We look for the strain along [0001] under uniaxial stress at which the Fermi velocity of HfTaN2 (P-6m2) reaches 4.992 ×10⁵ m/s within 0.008 ×10⁵ m/s, and answer this with PBE calculations in CP2K 2026.2. Calculations are possible at 0, +0.5, +1 and +1.5 % and at no intermediate or further settings.

The first run, at 0 %, gives 4.968 ×10⁵ m/s. A first result below the target at the outermost setting leaves only one direction open. The search therefore turns to +1 % and finds 5.039 ×10⁵ m/s. A straight line through the last two runs reaches the target at about +0.34 %. The nearest available setting is +0.5 %, and it gives 5.008 ×10⁵ m/s. No available setting meets the target. The neighbours 0 % and +0.5 % bracket 4.992 ×10⁵ m/s, yet both miss it by more than the tolerance. +0.5 % comes closest, at 5.008 ×10⁵ m/s, and linear interpolation places the target near +0.30 %.

The runs described so far appear in the following table in the order of their completion.

| strain (%) | mean Fermi velocity (×10⁵ m/s) |
|---|---|
| 0 | 4.968 |
| 1 | 5.039 |
| 0.5 | 5.008 |